### Determination of the biaxial strain in the (001) plane at which LaS (rock salt) attains a given Fermi velocity

For LaS (rock salt), the Fermi velocity depends on the biaxial strain in the (001) plane. The aim is to find the setting that gives 6.74 ×10⁵ m/s within a tolerance of 0.02 ×10⁵ m/s, and PBE calculations in SIESTA are used for this. Calculations can be carried out at the following settings only: -1, 0, +1 and +2 %.

First, the calculation is carried out at 0 %. The result is 6.90 ×10⁵ m/s. This is too high, and from a single run the direction of the next step cannot be known. A second run is therefore made at -1 %, giving 7.01 ×10⁵ m/s.

A straight-line estimate from the last two runs gives approximately +1.5 %. The nearest possible setting, +1 %, is taken, and a value of 6.75 ×10⁵ m/s results. The target of 6.74 ×10⁵ m/s is thus met within the tolerance, and the search is complete after three runs.